For Pd3Pt2Ge2Sn3 (P3m1), which pressure brings the mean nearest-neighbour distance to 2.598 Å, within 0.001 Å? Each trial is an r2SCAN calculation in VASP 6.6.1. The available settings are 0, 2, 4 and 6 GPa. There are no runs at any other setting.

The first run is at 4 GPa and gives 2.589 Å. We know that pressure usually brings the atoms closer together. With the current value too low, that points to 0 GPa, and the run there gives 2.609 Å. A straight line through the last two runs reaches the target at about 2.2 GPa. The nearest available setting is 2 GPa, which gives 2.599 Å. That meets the target of 2.598 Å within the tolerance, which ends the search.

All runs so far, in the sequence in which they were made, are collected below.

```
pressure (GPa)  mean nearest-neighbour distance (Å)
4                                             2.589
0                                             2.609
2                                             2.599
```